**Searching crystals that contain tungsten for a given maximum zone-centre phonon frequency without LO shift**

Take 14 crystals that contain tungsten. We're looking for a maximum zone-centre phonon frequency without LO shift of 941.68 cm⁻¹, to within 30.00 cm⁻¹. We compute one candidate at a time, with PBEsol in SIESTA 5.4.2. Each candidate has a known mean nearest-neighbour distance from earlier calculations. They are listed below.

| candidate | mean nearest-neighbour distance (Å) |
|---|---|
| TaVW2 (Pmmm) | 2.72 |
| CaWO3 (cubic perovskite) | 2.13 |
| WMo (Cmmm) | 2.73 |
| WMoN2 (P-3m1) | 2.17 |
| TaW2Mo (Pmmm) | 2.75 |
| WO3 (ReO3 type) | 1.90 |
| Na2WO4 (spinel) | 1.96 |
| NiW2 (I4/mmm) | 2.64 |
| TiAl2W (Pmmm) | 2.71 |
| WMoO6 (P4mm) | 1.82 |
| WAs2 (C2/m) | 2.56 |
| Ba2WPbO6 (I4/m) | 2.14 |
| WSi2 (I4/mmm) | 2.60 |
| WO3 (P6/mmm) | 1.91 |

Here is a useful trend. Among crystals that contain tungsten, when the mean nearest-neighbour distance is larger, the maximum zone-centre phonon frequency without LO shift is mostly lower. Earlier results show this. We follow it.

For Ba2WPbO6, the maximum zone-centre phonon frequency without LO shift is 785.09 cm⁻¹. That's our starting point.

That's below the target. We go for a smaller mean nearest-neighbour distance: Na2WO4, with 1.96 Å. Result: 930.47 cm⁻¹.

That is within the tolerance of the target. So we have found it, after two runs.